Band gap across films that contain indium and the search for a target value

The task is to pick out, from 11 films that contain indium, a crystal whose band gap is 1.6 eV within 0.1 eV. Each candidate is calculated in turn with PBE, using the unnamed code.

The table below lists the mean nearest-neighbour distance for each candidate, taken from earlier calculations.

| candidate | crystal structure | film | mean nearest-neighbour distance (Å) |
|---|---|---|---|
| ScInCdO4(11-20) | R3m | 7.0 Å | 2.0825 |
| YScInN3(010) | Imm2 | 9.5 Å | 2.2759 |
| GaInAsN(11-20) | – | 7 Å, As at the surface | 2.1755 |
| AlGaIn2Sb4(010) | Cm | 6.8 Å | 2.7378 |
| LaInCu2O4(010) | C2/m | 3.6 Å | 1.9024 |
| In2Ag(101) | I4/mcm | 6.6 Å | 2.8910 |
| Sc4InN5(110) | I4/mmm | 4.5 Å | 2.1512 |
| AlGaIn2N4(11-20) | P3m1 | 6.7 Å | 1.9377 |
| In2Sn(110) | – | 15 Å, Sn at the surface | 3.3327 |
| GaIn4Sb5(11-20) | R3m | 7.0 Å | 2.8133 |
| GaInSe3(11-20) | R3c | 6.8 Å | 2.4771 |

Earlier results for films that contain indium show that those with a larger mean nearest-neighbour distance mostly have a smaller band gap, so I used that to guide the choice.

Starting with Sc4InN5(110), the result was 1.0 eV.

Since the result is below the target, I moved to a smaller mean nearest-neighbour distance and took LaInCu2O4(010) (1.9024 Å), which gave 1.6 eV.

Since that is close enough to 1.6 eV, this crystal is the one the search was meant to find, and the search ends after two runs.